# Tuning the density of Ca3SbN (Pm-3m) by biaxial strain in the (111) plane

This run series determines the biaxial strain in the (111) plane at which the density of Ca3SbN (Pm-3m) reaches 3.768 g/cm³, within 0.009 g/cm³. Each run is an r2SCAN calculation in VASP 6.6.1. Only the settings -3, -2, -1 and 0 % are available for runs.

The search starts at 0 %. The result is 3.704 g/cm³.

The current value is too low. It is known that stretching a crystal usually lowers its density. The search therefore moves to −1 %, which gives 3.763 g/cm³. This meets the tolerance. The workflow ends the search.